Adjusting the strain along [001] under uniaxial stress to set the uniaxial stress of AlGaIn2Sb2As2 (Cm)

The search concerned AlGaIn2Sb2As2 (Cm): at which strain along [001] under uniaxial stress would its uniaxial stress be 1.173 GPa, within 0.100 GPa? It was carried out with PBEsol in VASP 6.6.1. Only the settings -1.6, -0.8, +0.8 and +1.6 % were open to calculation.

A first run was made at −0.8 %. It gave −0.579 GPa.

So far the result had been too low. It is known that more stretching needs more tensile stress. The search therefore moved to +1.6 %, and this gave 1.159 GPa.

With this value inside the tolerance, the search was complete after two runs.